The minimum direct gap of Cd4TeSeS2 (Cm) should come to 0.747 eV, within 0.007 eV. Runs with r2SCAN in VASP search for the biaxial strain in the (001) plane that gives it. We can run at -3, -2, -1 and 0 % only.

The search starts at 0 %, which gives 0.881 eV. Because the first run already sits at the end of the available range and its result is too high, the search continues on the one remaining side with -2 %, which yields 0.803 eV. Drawing a straight line through the last two results puts the target near -3.4 %. The closest available setting is -3 %, which gives 0.751 eV. This is within tolerance of the target, so the search ends.